**The volume per atom of LaLuAl2O6 (I-42m) as a function of strain along [001] under uniaxial stress, with a search for a target value**

The question is which strain along [001] under uniaxial stress brings the volume per atom of LaLuAl2O6 (I-42m) to 10.642 Å³ within 0.008 Å³. I calculate this with PET-OMAD-S in UPET. I could only run the calculations at 0, +1.2, +2.4 and +3.6 %.

At 0 %, the first result is 10.486 Å³. The value so far is too low. Since stretching a crystal usually gives it more volume, I moved to +2.4 %, which gave 10.584 Å³. From a straight line through the last two points, the target should lie at about +3.8 %. The closest setting I can use is +3.6 %, and it gives 10.638 Å³. It meets the target of 10.642 Å³ within the tolerance, so I made no further runs.